At what biaxial strain in the (0001) plane does the density of WMoSeS3 (P3m1) come to 7.386 g/cm³, within 0.030 g/cm³? Calculations with PBE+D3(BJ) in VASP answer this. The available settings are limited to -3, -1.5, 0, +1.5 and +3 %.

The first run, at 0 %, gives 7.025 g/cm³.

Our current value is too low, and stretching a crystal usually lowers its density. The search therefore moves to -3 %, which gives 7.386 g/cm³.

The result falls within the tolerance, so the search is finished after two runs.